## Finding a crystal with a chosen maximum zone-centre phonon frequency without LO shift among crystals with the Heusler structure

Among 8 crystals with the Heusler structure, I looked for one with a maximum zone-centre phonon frequency without LO shift of 407.9 cm⁻¹, within 7.0 cm⁻¹. I calculated the maximum zone-centre phonon frequency without LO shift with PBEsol in VASP, one candidate at a time. For reference, this table shows the volume per atom of each candidate from earlier calculations.

```
candidate  volume per atom (Å³)
FeOs2Sn                   14.80
MnCu2Sb                   14.84
Ti2AlMo                   15.53
Ca2AuP                    21.89
Sr2AuP                    25.51
Li2CdPd                   14.59
TiInCu2                   14.65
Ba2AuP                    28.90
```

For crystals with the Heusler structure, the earlier data suggest a pattern: the volume per atom and the maximum zone-centre phonon frequency without LO shift mostly move in opposite directions. So when I needed a lower maximum zone-centre phonon frequency without LO shift, I looked at candidates with a larger volume per atom. The first candidate was Ba2AuP. Its maximum zone-centre phonon frequency without LO shift came out as 146.7 cm⁻¹. To bring the value up, I turned to a crystal with a smaller volume per atom. That was Li2CdPd, at 14.59 Å³, which gave 409.4 cm⁻¹. With this result within the tolerance, the search is over after two runs, and this is the crystal I was after.